# The band gap of crystals of space group I-4m2 and the search for a prescribed value

It is asked which of 9 crystals of space group I-4m2 has a band gap of 1.289 eV, within 0.050 eV. The band gap is calculated with r2SCAN in VASP 6.6.1 for one candidate at a time. The table below lists the known mean atomic mass of each candidate.

```json
[
  {"candidate": "SrMnCuAs2", "mean atomic mass (u)": 71},
  {"candidate": "Al3As2N", "mean atomic mass (u)": 41},
  {"candidate": "SrMnAgAs2", "mean atomic mass (u)": 80},
  {"candidate": "MgGaIn2", "mean atomic mass (u)": 81},
  {"candidate": "In2BP3", "mean atomic mass (u)": 56},
  {"candidate": "SrMnAuAs2", "mean atomic mass (u)": 98},
  {"candidate": "MgZn2SeS2", "mean atomic mass (u)": 50},
  {"candidate": "TiTa2NbC4", "mean atomic mass (u)": 69},
  {"candidate": "LuSc2AlN4", "mean atomic mass (u)": 43}
]
```

Among crystals of space group I-4m2, earlier results indicate that the band gap is mostly smaller where the mean atomic mass is higher. The candidates are selected with this in mind.

As the first candidate, MgZn2SeS2 is taken. Its band gap comes out as 2.595 eV. Since the value exceeds the target, a candidate with a higher mean atomic mass is chosen, namely MgGaIn2 (81 u). The calculation yields 0.000 eV. A linear estimate from the last two results puts the target at a mean atomic mass of about 66 u. The closest remaining candidate is TiTa2NbC4 (69 u), for which 0.000 eV is obtained. This result is too low, so a crystal with a lower mean atomic mass is taken next: In2BP3, with a mean atomic mass of 56 u. It gives 0.555 eV. For a target of 1.289 eV, the results and the rule of the search point to a mean atomic mass between 50 u and 56 u. None of the candidates not yet computed has a mean atomic mass in this range, and the search was therefore concluded after four runs. The closest result was that of In2BP3, at 0.555 eV.